Aim: find the biaxial strain in the (010) plane at which Na2SiO3 (Cmc2_1) has a band gap of 4.170 eV, within 0.010 eV, using revPBE in Quantum ESPRESSO. The geometries used here were relaxed with PBEsol beforehand. The only available settings are -2.4, -1.2, 0, +1.2 and +2.4 %.

Starting at −2.4 % gives 4.377 eV. Because the first run already sits at the end of the available range and its result is too high, the search continues on the one remaining side with −1.2 %, which yields 4.325 eV. Drawing a straight line through the last two results puts the target near +2.4 %. The closest available setting is +2.4 %, which gives 4.127 eV. A straight line through the last two runs reaches the target at about +1.6 %. The nearest available setting, +1.2 %, gives 4.199 eV. The results for +1.2 % and +2.4 % lie on either side of the target 4.170 eV, but neither is within tolerance. The closest is +1.2 % at 4.199 eV. A straight line between the two results reaches the target at about +1.7 %.